The task is to determine the biaxial strain in the (0001) plane that brings the volume per atom of TiMoN2 (P-3m1) to 10.04 Å³ ± 0.01 Å³, by calculations with PBE in ABINIT 10.8.3. Only the settings 0, +0.5, +1 and +1.5 % can be computed.

The search begins at 0 %, which gives 9.89 Å³.

The value so far is too low. Since stretching a crystal usually gives it more volume, the next setting is +1 %. It gives 10.04 Å³.

The target was 10.04 Å³. This result is within the tolerance, so no further run is needed.